Using PBEsol in Quantum ESPRESSO 7.5, we look for the shear strain between [1-100] and [0001] at which CaLiCrF6 (P-31c) reaches a mean nearest-neighbour distance of 1.954 Å, allowing 0.001 Å either way. The available settings are 0, +2.25, +4.5 and +6.75 %, and no others can be run.

Starting at +6.75 %, we get 1.946 Å. With the first run at one end of the range and its value too low, the remaining choices all lie on one side. Running +2.25 % gives 1.954 Å. With that, the result is inside the tolerance and no further runs are needed.